Finding the biaxial strain in the (111) plane that gives AlP (zinc blende) a target band gap

Calculations with HSE06@PBE in GPAW are used to find out at which biaxial strain in the (111) plane the band gap of AlP (zinc blende) equals 2.25 eV, to within 0.01 eV. The crystal structures used here were relaxed beforehand with PBEsol. No run can be made at settings other than 0, +1, +2 and +3 %.

At +2 %, the first calculation gives 2.18 eV. The value so far is too low, but one run gives no direction. A second run at +3 % gives 2.11 eV.

A linear estimate from the last two results places the target near +1.0 %. The next run is therefore at +1 %, the closest setting available, and it gives 2.25 eV. This result is within the tolerance, so the search ends here.